This search looks for the thickness of a film with (11-20) faces that gives NiRu (R-3m) a density of states near the Fermi level of 2.222 states/eV per atom, within 0.020 states/eV per atom. All runs use PBE in SIESTA. The available settings are 5.2, 6.6, 7.9 and 9.2 Å. No others can be run.

Starting point: 7.9 Å. Result: 1.888 states/eV per atom. This is too low. One run does not show which way to go, so a second run is made at 6.6 Å. It gives 1.890 states/eV per atom. Right direction, too short a step. Next: 5.2 Å. Result: 2.225 states/eV per atom. The value is within the tolerance. The target was 2.222 states/eV per atom. Runs made: three runs.